For AlGaSbAs (P3m1), the strain along [0001] under uniaxial stress is varied until the volume per atom comes to 25.470 Å³ within 0.020 Å³. Runs use UPET 0.3.1 with PET-OMAD-S. Runs are possible only at -1.6, -0.8, 0, +0.8 and +1.6 %.

The first run, at +0.8 %, gives 25.722 Å³.

With the value too high, the search moves toward -0.8 % because stretching a crystal usually gives it more volume. That run gives 25.483 Å³.

That is close enough to 25.470 Å³, and no further runs are made.